Target: a mean nearest-neighbour distance of 2.9021 Å ± 0.0020 Å for GaHg2PtPb2 (R-3m). The setting varied is shear strain between [0001] and [11-20], and each run is a PBE calculation in SIESTA. The available settings are limited to 0, +1.5, +3 and +4.5 %.

A first calculation at 0 % returns 2.9257 Å.

The first run used a setting at one end of the available range, and its value was too high. Only settings on one side therefore remain, and the next is +1.5 %, which gives 2.9159 Å.

On a straight-line estimate the target falls at about +3.6 %, so the next run is at the nearest setting, +3 %. It gives 2.9063 Å.

The change was in the right sense but insufficient, so +4.5 % is tried, with a result of 2.8973 Å.

The search closes with no setting found. +3 % gives the closest result, 2.9063 Å, and is one of the two neighbouring settings +3 % and +4.5 % whose results bracket 2.9021 Å. Joining those results with a straight line gives about +3.7 % for the target.